This search finds the thickness of a film with (10-10) faces for which the electron affinity of ZnO (wurtzite) equals 4.313 eV within 0.020 eV. Calculations: HSE06@PBE, GPAW 26.7.0. Geometries were taken from an earlier relaxation with PBEsol. The available settings are 5.6, 8.4, 11.2 and 14 Å. No other settings can be run.

At 8.4 Å, the first run gives 4.605 eV.

The value is too high, but the direction is not yet known. A second run at 5.6 Å gives 4.324 eV.

This is within the tolerance, so the search ends.